At which pressure does the lattice parameter c of LiAlSn2P4 (I-4) come to 11.192 Å, within 0.020 Å? PET-OMat-S calculations in UPET 0.3.1 were used to find out. The calculations could be set up at 0, 1.5, 3 and 6 GPa and at no other settings.

The search started at 0 GPa, which gave 11.503 Å. The last result was too high. The next setting, 1.5 GPa, was chosen on the side indicated by the fact that pressure usually shortens the lattice parameters. It gave 11.412 Å. A straight-line estimate through the last two results gave roughly 5.1 GPa. Rounded to the nearest available setting, 6 GPa, this yielded 11.195 Å. This was within the tolerance, and the search ended after three runs.